Setting the density of InSe (C2/m) by adjusting the share of In replaced by Ga

Target: a density of 6.2 g/cm³ for InSe (C2/m), within 0.1 g/cm³. The share of In replaced by Ga is varied in PBE+D3(BJ) runs with VASP 6.6.1. Runs are possible only at 0, 25, 50, 75 and 100 %.

At 75 %, the first run gives 5.6 g/cm³. Too low. One run gives no direction, so the second is at 50 %, giving 5.9 g/cm³.

A straight line through the last two runs reaches the target at about 25 %. The nearest available setting, 25 %, gives 6.0 g/cm³. The step helped but was too small, so 0 % is tried next and gives 6.2 g/cm³. That is close enough to the target of 6.2 g/cm³, and the search stops after four runs.